For Ga4SbAs2P3 (Cm) we are looking for the biaxial strain in the (001) plane that gives a strain normal to the plane of −2.0 %, with a tolerance of 0.2 %. The calculations use PBEsol in VASP. Keep in mind that runs are possible only at -2, -1, +1 and +2 %, and at no other setting.

At −2 %, our first calculation comes out at 1.7 %. The value so far is too high. We know that a crystal that is stretched in a plane usually gets thinner across it, so the next setting should be on the side this points to. That is +1 %, and it gives −0.9 %. The linear estimate from the last two runs is about +2.3 %. We take +2 %, the nearest setting we have, which gives −1.9 %. That is within the tolerance of the target, so the search ends here.